**Identification of a crystal with a prescribed band gap among crystals of four elements**

Calculations with SG4 in VASP are used to find, among 10 crystals of four elements, a crystal whose band gap equals 0.44 eV to within 0.10 eV. Only one candidate is calculated at a time. All calculations were performed on structures previously relaxed with r2SCAN.

The table below summarizes the mean atomic mass of each candidate, which does not need to be calculated.

```
candidate           mean atomic mass (u)
NiCuPd2Sn4 (C2/m)                 101.24
NiCuAu2Sn4 (C2/m)                 123.88
AlGa2Ag3S6 (P31c)                  56.87
Ba2Sr2P2O (I4/mmm)                 75.41
Li3TaSe3S (R3m)                    58.84
MgZnSeS (Cc)                       50.18
InAu3BiSb (Cmmm)                  172.75
NiCuAg2Sn4 (C2/m)                 101.60
MgZn3Se2S2 (C2)                    55.31
TiZn2SnO6 (R3)                     39.33
```

Candidates were chosen with reference to earlier results for crystals of four elements, which show that a higher mean atomic mass mostly goes with a smaller band gap.

The calculation for MgZnSeS, chosen as the first candidate, gives 2.18 eV. This result is too high, so a crystal with a higher mean atomic mass is taken next: NiCuAu2Sn4, with a mean atomic mass of 123.88 u. It gives 0.00 eV. From a linear estimate, a mean atomic mass of about 109.00 u is expected to give the target. The calculation is therefore performed for NiCuAg2Sn4 (101.60 u), the closest remaining candidate, giving 0.00 eV. With the result below the target, Ba2Sr2P2O is selected next for its lower mean atomic mass of 75.41 u. This yields 0.56 eV. As the value exceeds the target, a candidate with a higher mean atomic mass is chosen, namely NiCuPd2Sn4 (101.24 u), which yields 0.00 eV. The search for a crystal with 0.44 eV was ended after five runs. The results indicate that such a crystal should have a mean atomic mass between 75.41 u and 101.24 u, yet the untried candidates all lie outside this range. The closest result is that of Ba2Sr2P2O, 0.56 eV.